The question is at which biaxial strain in the (001) plane the basal-plane lattice thermal conductivity at 300 K of Mg2SiO4 (spinel) reaches 20 W/(m K), to within 1 W/(m K). We answer it by calculation with PET-MAD-S 1.6 in UPET. It is worth stating the constraint explicitly: the only settings available for runs are -1.6, -0.8, +0.8 and +1.6 %.

We begin at −0.8 % and obtain 34 W/(m K).

The result lies above the target, and one run alone does not tell us the direction. At −1.6 % we get 38 W/(m K).

A straight line through the last two runs reaches the target at about +2.00 %. The nearest available setting is +1.6 %, and it gives 20 W/(m K).

That meets the tolerance, and we can stop after three runs.

The table below lists every run described above, in the order in which they were made.

| strain (%) | basal-plane lattice thermal conductivity at 300 K (W/(m K)) |
|---|---|
| −0.8 | 34 |
| −1.6 | 38 |
| 1.6 | 20 |